The aim was to find the pressure at which the mean nearest-neighbour distance of NbSn3S8 (P-3m1) reached 2.554 Å, within 0.001 Å. Calculations with rVV10 in Quantum ESPRESSO were used. Runs were possible only at 0, 0.5, 1 and 2 GPa.

At 0 GPa, the first run gave 2.562 Å. It is known that pressure usually brings the atoms closer together. Because the current value was too high, 1 GPa was chosen next. It gave 2.556 Å. Since the last step had not gone far enough, the search continued to 2 GPa, which gave 2.550 Å. The target, 2.554 Å, was bracketed by 1 GPa and 2 GPa but not reached within the tolerance by either. Of the two, 1 GPa was closer and gave 2.556 Å. On a straight line between the results, the target fell at about 1.33 GPa.

For reference, each run is listed below in order of execution.

```
pressure (GPa)  mean nearest-neighbour distance (Å)
0                                             2.562
1                                             2.556
2                                             2.550
```